This section follows a search among 9 crystals of space group I-4m2 for an elastic constant C12 of 38.32 GPa, within 5.00 GPa, in which the candidates are calculated one at a time with PET-OMat-S in UPET 0.3.1. As a starting point, the following table lists the mean nearest-neighbour distance for each candidate, as known from earlier calculations.

| candidate | mean nearest-neighbour distance (Å) |
|---|---|
| Mg2BiSbN4 | 2.298 |
| ZrFePdSi2 | 2.463 |
| Zn3SeS2 | 2.387 |
| CaCoNiAs2 | 2.510 |
| CaLiGaP2 | 2.602 |
| Ge3SnPb2 | 2.746 |
| MgHg4S5 | 2.559 |
| HfFePdSi2 | 2.448 |
| TiFePdSi2 | 2.420 |

Earlier results for crystals of space group I-4m2 show that those with a larger mean nearest-neighbour distance mostly have a lower elastic constant C12. This guides the choice among the candidates.

The first candidate is CaLiGaP2, whose elastic constant C12 comes out as 10.01 GPa.

As the last result is too low, we move to MgHg4S5, whose mean nearest-neighbour distance is smaller at 2.559 Å, and obtain 28.03 GPa.

Joining the last two results by a straight line suggests a mean nearest-neighbour distance of about 2.534 Å for the target. Among the crystals not yet calculated, CaCoNiAs2, with 2.510 Å, lies nearest, and its result is 37.10 GPa.

With this value inside the tolerance, the crystal in question has been found.